At which share of I replaced by F does the volume per atom of NaI (rock salt) come to 19.51 Å³, within 1.00 Å³? I settle this with PBEsol calculations in VASP. I can run the calculations only at the following settings: 0, 25, 50, 75 and 100 %.

I begin with a run at 0 % and obtain 32.89 Å³. 50 % is my second choice: the first run sat at one end of the available settings and returned a value that was too high, so the remaining options all lie on one side. The run with 50 % gives 25.29 Å³. The last change was correct in direction but insufficient. The run at 75 % gives 19.80 Å³. The result lies within the tolerance. I end the search after three runs.